Which of 10 crystals of space group Pnma that contain nickel has a net spin moment per atom of 1.51 μB, within 0.10 μB? To find out, we calculate the net spin moment per atom of one candidate after another with PBE+U in VASP 6.6.1. Earlier calculations provide the volume per atom for every candidate, as summarised below.

```
candidate  volume per atom (Å³)
FeNiGeO4                  11.55
RbNiPbO4                  17.74
KNiSnO4                   16.01
GdNiPb                    21.93
Gd3Ni2Au                  22.23
ScNiO3                    11.42
LiNiPO4                   10.11
Eu2NiP3                   21.35
LiNiCuO2                  10.49
GdAl3Ni                   17.83
```

In earlier results for crystals of space group Pnma that contain nickel, crystals with a larger volume per atom were mostly found to have a larger net spin moment per atom. This is taken into account when selecting the next candidate.

The first candidate is LiNiCuO2, and its net spin moment per atom comes out as 0.40 μB. The result lies below the target. We therefore move to a larger volume per atom and calculate KNiSnO4 (16.01 Å³), which yields 0.00 μB. Contrary to the rule of thumb, KNiSnO4 lies further from the target than before. So the volume per atom does not decide alone, and we go on. To bring the value up, we go to a larger volume per atom. The candidate GdNiPb, at 21.93 Å³, gives 2.40 μB. Since the value is too high, the next candidate is GdAl3Ni, with a smaller volume per atom of 17.83 Å³. Its result is 1.47 μB. This is the crystal that was looked for, so the search ends here.